This entry records the search for a crystal, among 11 crystals that contain vanadium, with a Debye temperature of 791 K, within 20 K. The Debye temperature is calculated with PBE in VASP, one candidate at a time.

The values of the mean atomic mass, known beforehand for all candidates, are given in the table below.

```
candidate          mean atomic mass (u)
V2Pb2O7 (Fd-3m)                    57.1
ZrVN2 (P-6m2)                      42.5
V6NiCu (Pm-3)                      53.5
TiVC2 (P4/mmm)                     30.7
VGaO4 (Cmmm)                       30.8
HfVN2 (P4/mmm)                     64.4
VH2 (fluorite)                     17.7
V2W (cubic Laves)                  95.2
VO2 (rutile)                       27.6
VCu3Se3S (R3m)                     63.8
VMn (CsCl type)                    52.9
```

Earlier results for crystals that contain vanadium show that those with a higher mean atomic mass mostly have a lower Debye temperature. This trend guides the choice of the next candidate.

1. ZrVN2 is taken as the starting candidate, and its Debye temperature is found to be 668 K.
2. Too low. The search turns to VO2, whose mean atomic mass of 27.6 u is lower, and finds 775 K.

The result is within the tolerance, and the search ends with this crystal.